The task is to find which of 12 crystals of three elements has an effective electron mass of 0.291 mₑ, within 0.020 mₑ. The effective electron mass is calculated for one candidate at a time with PBEsol in FLEUR. The structures used here are those obtained from a relaxation with PBE. Earlier calculations provide the band gap for every candidate, as given in the following table.

| candidate | structure | band gap (eV) |
|---|---|---|
| Bi2SeO2 | I4/mmm | 0.324 |
| SrCdF4 | P4/mmm | 3.774 |
| Ca2PbF6 | P-3m1 | 4.706 |
| Sc4InN5 | Immm | 0.547 |
| Ca2PbBr6 | P-3m1 | 3.000 |
| Ba3CdF8 | Pm-3m | 4.409 |
| NaAgTe | P4/nmm | 0.327 |
| SnSiO4 | Cmmm | 1.732 |
| YInN2 | R-3m | 1.407 |
| YGa2N3 | Immm | 0.750 |
| SrCaO2 | R-3m | 3.299 |
| ScInO3 | P6_3/mmc | 2.114 |

Among crystals of three elements, a larger band gap has in earlier results mostly gone with a larger effective electron mass, and the selection is made accordingly. First, Ca2PbF6 was calculated, giving 0.735 mₑ. As the value is too high, the search moved to a smaller band gap, choosing SnSiO4 (1.732 eV). The calculation gave 0.251 mₑ. A linear estimate from the last two results placed the target at a band gap of about 1.978 eV. The nearest candidate left was ScInO3 (2.114 eV), which gave 0.282 mₑ. The result matches the target of 0.291 mₑ, so this is the crystal that was looked for. The search took three runs.